I want the strain along [100] under uniaxial stress at which MnFeCo2Ni4 (Pmm2) has a density of 8.561 g/cm³, to within 0.006 g/cm³. To find it, I run PBE calculations in the unnamed plane-wave code. Only the following settings can be computed: -2, -1, 0, +1 and +2 %.

Starting at 0 %, I get 8.573 g/cm³. So far the value is too high. From physics, stretching a crystal usually lowers its density. I therefore continue with +1 %, and the result is 8.545 g/cm³. No setting meets the tolerance. 0 % and +1 % are neighbours and bracket the target of 8.561 g/cm³, yet both miss it. I take 0 % as the closest, with 8.573 g/cm³, and note that linear interpolation puts the target at about +0.4 %.